### Search over share of As replaced by Sb for a chosen density of Al3GaAs3P (Pm)

The aim was to find the share of As replaced by Sb at which the density of Al3GaAs3P (Pm) reached 3.807 g/cm³, within 0.020 g/cm³. This was determined by calculations with PBEsol in VASP. Calculations could be carried out only at 0, 33.3, 66.7 and 100 %.

At 100 %, the starting point, the result was 4.258 g/cm³. At the outermost setting, the first run had returned a value above the target. The search continued on the one remaining side with 33.3 %, which gave 3.978 g/cm³. The direction was right but the step too short, and a run further on, at 0 %, followed, giving 3.799 g/cm³. The target of 3.807 g/cm³ was thereby met within the tolerance, and the search ended after three runs.